This entry records a search for the strain along [100] under uniaxial stress at which ZnHgI4 (P-4m2) attains a volume per atom of 37.532 Å³ to within 0.020 Å³, using SevenNet-0+D3(BJ) in SevenNet. For this question the available runs cover -2.4, -1.6, -0.8 and 0 % only.

The search begins at 0 %, where the result is 37.803 Å³. Given that stretching a crystal usually gives it more volume, a result that is too high calls for a move toward −1.6 %. The run there gives 37.545 Å³. The answer is therefore −1.6 %, with a value of 37.545 Å³, reached in two runs.